# Search for the pressure at which Mg4SiSnO8 (P2/m) reaches a given band gap

Task: find the pressure at which the band gap of Mg4SiSnO8 (P2/m) reaches 5.262 eV, within 0.030 eV. Each run calculates the band gap with HSE06@PBE in GPAW. Structure relaxation was done separately, with PBE. Only the settings 0, 3, 6 and 12 GPa are available for runs.

Run 1 at 0 GPa: 5.062 eV. The first run used an end of the available range and gave a value below the target. Only settings on one side remain, so 3 GPa is run next. It gives 5.268 eV. This meets the target 5.262 eV within the tolerance. The search ends here, after two runs. By interpolation, the setting for exactly 5.262 eV is about 2.91 GPa.